The question is which pressure brings the density of La2O3 (P-3m1) to 6.800 g/cm³, within 0.020 g/cm³. Calculations with PBEsol in VASP answer it. The set of possible settings is limited to 0, 3, 6 and 9 GPa.

Run one is at 9 GPa. It gives 7.267 g/cm³. The value so far is too high. It is known that pressure raises the density. This points to 3 GPa. The run there gave 6.956 g/cm³. The linear estimate from the last two runs is about 0.0 GPa. The closest setting on offer is 0 GPa. The result is 6.789 g/cm³. This matches the target within the tolerance. The search ends here.